### Adjustment of biaxial strain in the (001) plane to obtain a prescribed in-plane stress for TiO2 (rutile)

It is to be determined at which biaxial strain in the (001) plane the in-plane stress of TiO2 (rutile) reaches 2.70 GPa, within 0.60 GPa. This is answered by calculations with PBEsol in the unnamed plane-wave code. No setting other than -1.5, -0.75, +0.75 and +1.5 % can be used in a run.

The first run is made at -1.5 % and gives -5.81 GPa.

The next setting is +0.75 %, since the value so far is too low and more stretching needs more tensile stress. The run with +0.75 % returns 2.68 GPa.

The search therefore ends, the target of 2.70 GPa having been reached within the tolerance after two runs.